# Locating a crystal with a set surface energy among films that contain gallium

The surface energy of 10 films that contain gallium is calculated one candidate at a time, with PBE in VASP 6.6.1, until one reaches 1.55 J/m² within 0.03 J/m². Earlier calculations give the mean nearest-neighbour distance for each candidate, as follows.

```
candidate,crystal structure,film,mean nearest-neighbour distance (Å)
ScGa(110),CsCl type,14.2 Å,2.91
Ga2In3Te3Se2(001),C2/m,13.5 Å,2.76
GaInO3(0001),R-3,4.8 Å,2.02
GaInN2(110),I-42d,3.4 Å,1.91
Ga3As2N(100),I-4m2,7.6 Å,2.21
GaN(10-10),wurtzite,8.4 Å,1.89
Al3Ga2As2P3(100),Imm2,4.0 Å,2.33
Al2Ga3Sb5(11-20),R3m,8.8 Å,2.68
Ga4As3P(010),Cm,6.0 Å,2.43
GaInSbAs(010),Pmm2,11.0 Å,2.64
```

Earlier results for films that contain gallium show that a larger mean nearest-neighbour distance mostly goes with a lower surface energy. This guides the choice of candidates. GaInO3(0001) is calculated first and gives 1.10 J/m². The value lies below the target, so GaN(10-10) is chosen for its smaller mean nearest-neighbour distance, 1.89 Å. It yields 1.53 J/m². The result is within the tolerance. This crystal is the one sought, found after two runs.